Among 8 crystals that contain sodium, we look for a minimum direct gap of 4.32 eV. A deviation of up to 0.10 eV is accepted. Candidates are calculated one by one with PBE+U, using VASP.

Here is the volume per atom for each candidate, taken from earlier calculations.

```
candidate           volume per atom (Å³)
NaLaO2 (R-3m)                     16.463
NaScO2 (R-3m)                     12.012
NaLaTi2O6 (P4/mmm)                12.183
NaMn2InTe4 (I-42m)                36.407
NaYO2 (R-3m)                      14.126
NaMn2InSe4 (I-42m)                29.110
NaLaZr2O6 (P4/mmm)                14.153
NaLaHf2O6 (P4/mmm)                13.815
```

Earlier results for crystals that contain sodium give a useful rule. A larger volume per atom mostly comes with a smaller minimum direct gap. So the volume per atom guides the choice.

We start with NaMn2InTe4. The result is 1.70 eV.

Since the result is too low, we choose a crystal with a smaller volume per atom. This is NaLaO2, at 16.463 Å³. Its result is 4.26 eV.

The result is within the tolerance of the target. We have found the crystal.